We search 11 crystals that contain zinc for a maximum zone-centre phonon frequency without LO shift of 337.2 cm⁻¹, allowing a deviation of 20.0 cm⁻¹. The calculations, one candidate at a time, use r2SCAN in the unnamed code.

The table below lists the volume per atom of every candidate, taken from earlier calculations.

```
candidate                  volume per atom (Å³)
Zn2HgSe3 (I2_12_12_1)                      22.4
ZnGaAuSe3 (Cm)                             23.9
Mn2ZnO6 (P-31m)                             9.6
MgZn2 (cubic Laves)                        16.0
Zn2CdHgSe4 (R3m)                           25.9
ZnCuAgSnS4 (I-4)                           21.3
Zn4SeS3 (P-43m)                            20.3
ZnGeN2 (R3m)                               11.5
MgZn3S4 (P3m1)                             20.3
Zn2GeSnAs4 (I-4)                           23.9
CsZnF3 (cubic perovskite)                  15.0
```

Since earlier results for crystals that contain zinc show that those with a larger volume per atom mostly have a lower maximum zone-centre phonon frequency without LO shift, we let the volume per atom guide our choice. Our first choice is ZnGeN2. Its maximum zone-centre phonon frequency without LO shift is 793.2 cm⁻¹. The result lies above the target. Following the rule of thumb, we pick a crystal whose volume per atom is larger, namely ZnGaAuSe3 (23.9 Å³), and obtain 264.2 cm⁻¹. From the last two results, a linear estimate gives a volume per atom of roughly 22.2 Å³. Among the candidates left, Zn2HgSe3 is nearest with 22.4 Å³. The result is 217.2 cm⁻¹. The result for Zn2HgSe3 moved away from the target, against the rule of thumb, so the volume per atom is not all that counts. We continue the search. Since we are below the target, the next candidate should have a smaller volume per atom. We choose MgZn3S4, whose volume per atom is 20.3 Å³, and get 394.4 cm⁻¹. A straight line through the last two results puts the target at a volume per atom of about 21.0 Å³. Of the candidates left, ZnCuAgSnS4 is closest, at 21.3 Å³. It gives 334.7 cm⁻¹. This matches the target of 337.2 cm⁻¹, so the search stops after five runs.